This section searches 13 crystals that contain phosphorus for a crystal with a density of 6.29 g/cm³, to within 0.20 g/cm³. Each candidate in turn is calculated in SevenNet with SevenNet-0.

Each candidate's mean atomic mass is known beforehand and appears in the table below.

```
candidate    structure  mean atomic mass (u)
AlSbAsP           P3m1                  63.7
Al2Ga2As3P          Cm                  56.1
Li2TaNbP2I2      P-6m2                  75.4
Zr10Al3P3        P-62m                  67.9
Na6BiP           P-6m2                  47.2
Al2CuPSe2        I-4m2                  51.1
Al2AsP              Cm                  40.0
Li3P            P6/mmm                  12.9
AlPO4             P2_1                  20.3
In6Sb2As3P        P3m1                  99.0
Nb4AsP3             C2                  67.4
Ge3P4            Fd-3m                  48.8
LaPd2P2         I4/mmm                  82.7
```

Earlier results for crystals that contain phosphorus show that those with a higher mean atomic mass mostly have a higher density. This trend guides the choice of candidates.

1. Calculated first, Zr10Al3P3 has a density of 5.70 g/cm³.
2. Being too low, the value points to a higher mean atomic mass. Accordingly, Li2TaNbP2I2 (75.4 u) is calculated next, giving 6.33 g/cm³.

That matches the target of 6.29 g/cm³ within the tolerance, so this is the crystal that was looked for.